This search looks for the thickness of a film with (100) faces at which SiO2 (rutile) has an ionisation energy of 9.063 eV, within 0.010 eV. Each run uses r2SCAN in GPAW. Runs are available only at 4.2, 6.3, 8.4 and 10.5 Å.

Run one is at 6.3 Å and gives 9.122 eV. This lies above the target. A single run cannot show the trend, so the next run is at 10.5 Å. The result is 9.010 eV.

The target lies between the results at 6.3 Å and 10.5 Å. The next run is at 8.4 Å, between them. It gives 9.067 eV. No further runs are needed. The tolerance is met.

The runs are summarized in the table below. They appear in the order in which they were carried out.

```
thickness (Å)  ionisation energy (eV)
6.3                             9.122
10.5                            9.010
8.4                             9.067
```